**Targeting a specified minimum direct gap in NaF (rock salt) through control of thickness of a film with (001) faces**

The aim is to find the thickness of a film with (001) faces at which the minimum direct gap of NaF (rock salt) reaches 7.727 eV, within 0.004 eV. This is determined by a series of HSE06@PBE calculations in GPAW. All structures were first relaxed using PBEsol, and the present calculations were performed on these relaxed structures. Within this study, a crystal can be evaluated at 6.9, 9.3, 11.6 and 13.9 Å only.

At 6.9 Å, the initial calculation yields 7.676 eV.

The first run lay at the limit of the available settings, and its value is too low. Of the settings left, 9.3 Å is taken next. The result is 7.727 eV.

With 7.727 eV at 9.3 Å, the target of 7.727 eV is met. The search required two runs.